The task is to find the pressure at which TiSi2C3 (P3m1) has a mean nearest-neighbour distance of 1.8171 Å, within 0.0020 Å. The runs use PET-MAD-S 1.6 in UPET. Only the following settings are available: 0, 5, 10, 15 and 20 GPa.

At 0 GPa, the first run gives 1.8428 Å. The value so far is too high. Since pressure usually brings the atoms closer together, the next setting is 5 GPa, which gives 1.8293 Å. Drawing a straight line through the last two results puts the target at about 9.5 GPa, so 10 GPa is run next and gives 1.8170 Å. This is within the tolerance, so the search ends here.